Search for the biaxial strain in the (001) plane at which SiGeS4 (I-4) reaches a target volume per atom

The target is a volume per atom of 22.337 Å³ for SiGeS4 (I-4), with an accepted deviation of 0.030 Å³. The required biaxial strain in the (001) plane is found from a series of PBEsol calculations in VASP 6.6.1. Runs are restricted to the settings -1, 0, +1 and +2 %.

A first calculation at 0 % yields 22.513 Å³.

Because stretching a crystal usually gives it more volume and the current value is too high, −1 % is chosen for the next run. It yields 22.317 Å³.

The target is thereby met within the tolerance, so no further runs are made.